**Selection from crystals that contain gallium by effective electron mass**

Which of 13 crystals that contain gallium has an effective electron mass of 0.29 mₑ, within 0.02 mₑ? We calculate the effective electron mass one candidate at a time with mBJ in VASP 6.6.1. The crystal structures were relaxed beforehand with PBEsol.

The table lists the band gap for every candidate, taken from previous calculations.

| candidate | structure | band gap (eV) |
|---|---|---|
| Al2Ga2Bi2Se9 | Pbam | 1.075 |
| AlGa3SbAs3 | Pm | 0.704 |
| GaIn2BAs4 | I-4 | 1.251 |
| AlGaCu2O4 | P-3m1 | 1.730 |
| NaGaH4 | P4_2/nmc | 6.038 |
| Ga2O3 | R-3c | 4.849 |
| ScAl6GaN8 | C2/m | 3.671 |
| Ga2In2SbAs3 | Pm | 0.303 |
| ScGa3O6 | R3 | 5.418 |
| GaInCu2O4 | P-3m1 | 0.828 |
| ZnGaInSe4 | I-4 | 2.191 |
| Mg2AlGa3O8 | R-3m | 5.663 |
| GaIn2AsP2 | Imm2 | 1.554 |

Prior data on crystals that contain gallium link a larger band gap with a larger effective electron mass in most cases. This relation directs the search.

The first candidate is GaIn2BAs4, with an effective electron mass of 0.10 mₑ. This is too low, so a crystal with a larger band gap follows: ZnGaInSe4, with 2.191 eV. It gives 0.20 mₑ. Drawing a straight line through the last two results suggests a band gap near 3.037 eV. The nearest remaining candidate is ScAl6GaN8 (3.671 eV), giving 0.80 mₑ. Within the candidate set, the search yields no hit. The expected band gap of the wanted crystal, inferred from the results and the guiding rule, lies between 2.191 eV and 3.671 eV. No untried candidate falls in this range. The closest computed value is 0.20 mₑ, for ZnGaInSe4.